In this exercise we look for the pressure at which Hf2SnO6 (P-3m1) has a minimum optical phonon frequency of 89.9 cm⁻¹, within 0.4 cm⁻¹. The calculations are done with PET-MAD-S 1.6+D3(BJ) in UPET. Runs are available only at 0, 2.5, 5, 7.5 and 10 GPa, and no intermediate settings may be used.

The first run, at 7.5 GPa, gives 91.7 cm⁻¹. That lies too high, but with only one result we cannot yet tell which way to move. A second run at 2.5 GPa gives 87.4 cm⁻¹.

A linear estimate from the last two points puts the target at roughly 5.4 GPa, so the next run is at 5 GPa, the nearest setting we can use. It yields 89.7 cm⁻¹. The result lies within the tolerance, and the search for 89.9 cm⁻¹ is complete after three runs.